Using LDA in the unnamed plane-wave code, runs at several settings of the thickness of a film with (0001) faces are made until the band gap of GeO2 (P3_121) lies within 0.1 eV of 2.1 eV. The available settings are limited to 5.6, 7.5, 9.4 and 11.2 Å.

The search begins at 11.2 Å, with a result of 3.1 eV. Settings on only one side remain after the first run, at an extreme setting, returned a value that is too high. Running 7.5 Å next gives 2.9 eV. The change was in the right direction, though too small, so 5.6 Å is tried next, with 2.2 eV. With this result inside the tolerance, the search is complete after three runs.